## How the share of In replaced by Ge can be chosen to give InBi (P4/nmm) a required lattice parameter c

Our question concerns InBi (P4/nmm): for which share of In replaced by Ge is its lattice parameter c equal to 4.8414 Å, within a tolerance of 0.0070 Å? We answer it by calculation, using SIESTA with LDA. It should be kept in mind that runs are possible at 0, 6.25, 12.5 and 25 % and at no other settings.

The first run, at 25 %, gives 4.7230 Å. With the first run at an end of the range and its result too low, the remaining candidates lie on one side. 6.25 % is run next and gives 4.8196 Å. If we draw a straight line through the last two runs, it meets the target at roughly 2.0 %. We therefore take the nearest available setting, 0 %, and obtain 4.8568 Å. The results for 0 % and 6.25 % bracket the target of 4.8414 Å, and there is no setting between them. Neither result lies within the tolerance. The best we can report is 0 %, which gives 4.8568 Å, together with a linear estimate of about 2.6 % for the setting that would meet the target.